For SrCaTi2O6 (I-42m), we search for the shear strain between [100] and [001] that brings the mean nearest-neighbour distance to 2.0243 Å, allowing a deviation of 0.0006 Å. All runs use r2SCAN+D3(BJ) in the unnamed code. Only the following settings are available for runs: 0, +1.5, +3 and +4.5 %.

The run at +3 % comes first and gives 2.0226 Å. Too low, but a single point says nothing about the slope. We therefore run at +1.5 %, which gives 2.0241 Å. Since this is within the tolerance, the search is finished after two runs.